## Crystals with the Heusler structure and the search for a wanted net spin moment per atom

We look among 15 crystals with the Heusler structure for one whose net spin moment per atom equals 0.26 μB to within 0.03 μB. Each candidate in turn receives an LDA calculation in VASP.

The starting point is the density of states near the Fermi level of each candidate, which earlier calculations supply as follows.

```
candidate	DOS within 0.2 eV of the Fermi level (states/eV per atom)
CoAg2Sn	1.028
MnCrAl2	0.715
MnNi2Sn	0.703
MnNi2Sb	0.524
AlFe2Mo	0.944
MnCrGe2	0.842
MnCo2Ge	0.395
MnCrGa2	0.790
Al2CoPt	0.626
AlCo2Mo	1.180
AlNi2Ru	1.467
CrCo2Ge	0.768
MnFe2Si	1.030
VCo2Si	1.223
MnAlNi2	0.736
```

The choice of the next candidate follows a trend seen in earlier results for crystals with the Heusler structure: a higher density of states near the Fermi level mostly comes with a smaller net spin moment per atom.

A first calculation, for VCo2Si, returns 0.48 μB.

Too high a value calls for a higher density of states near the Fermi level. With 1.467 states/eV per atom, AlNi2Ru fits, and its calculation yields 0.23 μB.

The crystal therefore satisfies the condition, and the search stops here.